To find the share of P replaced by As that gives CdGeP2 (I-42d) a lattice parameter a of 5.75 Å (within 0.01 Å), I ran the unnamed code with PBEsol at several settings. The calculations can only be done at 0, 25, 50, 75 and 100 %, so those are the values to pick from.

First I tried 25 %. The result was 5.77 Å. That was above the target, and one run can't show the direction. A second run at 50 % gave 5.82 Å. That step made it worse. I tried 0 % on the opposite side. The result was 5.71 Å. Between 0 % and 25 % there is no other setting. The target of 5.75 Å is between their results, yet neither is within the tolerance. So I stop here. The closest is 25 %, at 5.77 Å. Interpolating gives about 17 %.